Calculations with PBEsol in VASP were used to find at which thickness of a film with (010) faces the mean nearest-neighbour distance of TiTaGe2 (Amm2) came to 2.6202 Å, within 0.0020 Å. Only 4.5, 6, 7.5 and 9 Å were available as settings for the runs.

The first calculation was done at 9 Å and gave 2.6313 Å. Starting from an extreme setting gave a value that was too high. With every remaining setting on one side, 6 Å was tried next, and the result was 2.6020 Å.

The target was enclosed by the results at 6 Å and 9 Å, and 7.5 Å, lying between them, came next. The value there was 2.6216 Å. The result matched the target of 2.6202 Å within the tolerance, and no further runs were made.

The runs described above are collected in the table below, in the order in which they were performed.

| thickness (Å) | mean nearest-neighbour distance (Å) |
|---|---|
| 9 | 2.6313 |
| 6 | 2.6020 |
| 7.5 | 2.6216 |